Searching films with (110) faces that contain boron for a wanted value of work function

The exercise asked which of 10 films with (110) faces that contain boron had a work function of 5.17 eV, within 0.04 eV. The work function was calculated with PBEsol in the unnamed plane-wave code, one candidate at a time.

From earlier calculations, the mean nearest-neighbour distance was available for all candidates, as shown here.

| candidate | crystal structure | film | mean nearest-neighbour distance (Å) |
|---|---|---|---|
| MoB4(110) | Immm | 12.6 Å | 1.835 |
| AlGa2BN4(110) | – | 8 Å, B at the surface | 1.867 |
| Th3B2C3(110) | P2/m | 13.0 Å | 2.021 |
| Fe2CoNiB2(110) | Fmm2 | 3.6 Å | 1.960 |
| HfVB2(110) | Pmn2_1 | 8.2 Å | 2.019 |
| EuB6(110) | Pm-3m | 5.8 Å | 1.845 |
| FeCoB(110) | Fmmm | 3.5 Å | 1.958 |
| RuOsB4(110) | Pmm2 | 12.2 Å | 1.909 |
| ZnAlIr4B4(110) | C2/m | 8.5 Å | 2.158 |
| NdB6(110) | Pm-3m | 8.7 Å | 1.844 |

For films with (110) faces that contain boron, earlier results indicated that a larger mean nearest-neighbour distance mostly went with a smaller work function. We used this to choose among the candidates.

1. We began with HfVB2(110) and obtained 4.12 eV.
2. The value lay below the target, so the search moved to a smaller mean nearest-neighbour distance. For AlGa2BN4(110), with 1.867 Å, the calculation gave 5.09 eV.
3. According to a straight line through the two latest points, the target corresponded to a mean nearest-neighbour distance near 1.854 Å. We chose EuB6(110), whose mean nearest-neighbour distance of 1.845 Å came closest, and obtained 4.98 eV.
4. Against expectation, EuB6(110) took the result further from the target. This showed that more than mean nearest-neighbour distance was involved, and the search continued. Since the value was below the target, the search moved to a smaller mean nearest-neighbour distance with MoB4(110), at 1.835 Å, which gave 5.15 eV.

This crystal met the target within the tolerance, and the search ended after four runs.